To locate the share of P replaced by As giving a lattice parameter a of 6.1764 Å (within 0.0100 Å) for InP (zinc blende), a series of PBE calculations was run in GPAW 26.7.0. The grid of settings comprised 0, 25, 50, 75 and 100 % only.

The search began at 25 %, where the value was 6.0013 Å.

The result fell short of the target. With only one point available, the direction of change was unknown, and a further run at 75 % gave 6.1175 Å.

Since the previous step was in the correct direction but too small, a run at 100 %, further along, was carried out. It yielded 6.1745 Å.

The result met the target of 6.1764 Å within the tolerance, so no further runs were made.

In the order of execution, the runs described in this section were as follows.

```json
[
  {"share replaced (%)": 25, "a (Å)": 6.0013},
  {"share replaced (%)": 75, "a (Å)": 6.1175},
  {"share replaced (%)": 100, "a (Å)": 6.1745}
]
```